# Finding the strain along [110] under uniaxial stress that gives AlSb (zinc blende) the wanted transverse strain

Using MACE-MPA-0 in MACE 0.3.16, I search for the strain along [110] under uniaxial stress at which the transverse strain of AlSb (zinc blende) equals 0.94 %, within 0.09 %. The settings at which I am able to carry out runs are -3, -1.5, +1.5 and +3 %.

I start with a run at +1.5 % and obtain -0.43 %. My result is too low at this point. Since a crystal that is stretched in one direction usually shrinks across it, the next setting should be -3 %. It gives 0.88 %. The result is close enough to the target, so I end the search after two runs.